Dependence of the volume per atom of CsK3Se6 (Cm) on the share of Se replaced by S

Which share of Se replaced by S brings the volume per atom of CsK3Se6 (Cm) to 27.943 Å³, within 0.080 Å³, was established by successive PBEsol calculations with GPAW. Calculations are available only at 0, 16.7, 66.7, 83.3 and 100 %, so the search is confined to these settings.

Starting at 16.7 %, the calculation gives 30.138 Å³.
This is too high, and a single run does not show in which direction to move, so a second calculation is made at 66.7 %. It gives 28.177 Å³.
The last step went in the right direction but not far enough, so the next calculation is made further on, at 100 %. It gives 27.671 Å³.
According to a linear estimate from the last two runs, the target lies near 82 %. At 83.3 %, the nearest setting available, the calculation yields 27.980 Å³.
That result falls within the tolerance, which brought the search to an end.